Target: a linear thermal expansion coefficient at 300 K of 13.3 ×10⁻⁶/K for Li2AuSn (F-43m), within 0.6 ×10⁻⁶/K. Variable: pressure. Method: PET-OMAD-S in UPET. Runs are available only at 0, 4, 8 and 16 GPa.

Run 1 at 0 GPa yields 21.1 ×10⁻⁶/K.

Run one sat at the edge of the available settings and came out too high. With one side left to search, 4 GPa is next. Result: 16.4 ×10⁻⁶/K.

A straight line through the last two runs reaches the target at about 6.6 GPa. The nearest available setting, 8 GPa, gives 13.3 ×10⁻⁶/K.

The result lies within tolerance. Total: three runs.